Here we search 10 crystals that contain aluminium for a minimum optical phonon frequency of 187.0 cm⁻¹, to within 6.0 cm⁻¹. Each candidate is calculated in turn with PBEsol, using VASP 6.6.1. From previous calculations, the volume per atom of every candidate is known. The table lists them.

```
candidate              volume per atom (Å³)
AlIn4P5 (R3m)                         24.35
AlInHgTe2S2 (C2)                      28.60
NaAlSi (half-Heusler)                 20.29
AlCdSbSe (R3m)                        28.62
Al2Ga2SbAs3 (R3m)                     24.25
TiAlN2 (I-42d)                        11.22
AlFe7 (I4/mmm)                        11.07
Al2SbAsP2 (P3m1)                      23.99
TiNbAl6 (C2/m)                        15.62
NbAlO4 (I-4m2)                        11.41
```

The choice is guided by a trend seen earlier for crystals that contain aluminium: those with a larger volume per atom tend to have a lower minimum optical phonon frequency.

1. Candidate one is NbAlO4, and it gives 171.0 cm⁻¹.
2. The result is below the target. Moving to a smaller volume per atom, we try AlFe7 (11.07 Å³), which gives 186.0 cm⁻¹.

This is the crystal we were looking for, found after two runs.